We seek the pressure at which TiNiSi (Pnma) has a lattice parameter c of 6.8267 Å, within 0.0060 Å. The calculations use PET-MAD-S 1.6 in UPET. The search is limited to the settings 0, 3, 6 and 9 GPa.

We start at 0 GPa. The result is 6.9438 Å. The value so far is too high. We know that pressure usually shortens the lattice parameters. The next setting is therefore 3 GPa. It gives 6.9026 Å.

From the last two runs, a straight line gives about 8.5 GPa. We take 9 GPa, the nearest setting. It returns 6.8304 Å. The result is close enough to 6.8267 Å. No further run is needed.